We want to find the share of Se replaced by S that brings the bulk modulus of Ga2CuPSe2 (I-4m2) to 77.74 GPa, give or take 0.50 GPa, using PBEsol in the unnamed code. Runs can be done at 0, 25, 50, 75 and 100 %, but not at any setting in between or beyond.

Our starting point is 100 %, which gives 86.28 GPa. Starting at one end of the range gave a value above what we want. From here the search can only go one way, so we try 75 %. The result is 83.35 GPa. A linear estimate from the last two runs points to about 27 %. We use 25 %, the nearest setting we can run, and obtain 77.93 GPa. That falls close enough to 77.74 GPa, and the search is done.